We want to know the share of V replaced by Hf for which the formation energy of TiV3Mo8 (P-4m2) comes to -0.11 eV/atom within 0.02 eV/atom. Calculations with PBEsol, carried out in GPAW 26.7.0, will tell us. The calculations in this exercise can only be run at the following settings: 0, 33.3, 66.7 and 100 %.

As a starting point we take 0 %, and the result is 0.27 eV/atom. Since the first run already sat at an end of the range and came out too high, the search can only move the other way. 66.7 % gives 0.01 eV/atom. Fitting a straight line through the last two runs, we expect the target at about 97 %, so the next run is at 100 %, the nearest possible setting. It gives -0.12 eV/atom. This lies within the tolerance of the target, so the search ends here.